## Which share of Ti replaced by Zr gives Ti2CN (Pmmm) the distance to the site's neighbours we want

I search for the share of Ti replaced by Zr that gives Ti2CN (Pmmm) a distance to the site's neighbours of 2.1874 Å, within 0.0010 Å. The runs use PBEsol in Quantum ESPRESSO 7.5. The available runs cover 0, 4.17, 8.33 and 16.67 %, with nothing in between.

The first result, at 4.17 %, is 2.1787 Å. The value lies below the target. To find the direction, I add a run at 8.33 %, which gives 2.1877 Å.

It falls within the tolerance, which ends the search after two runs. Interpolating between the runs, exactly 2.1874 Å would come at about 8.19 %.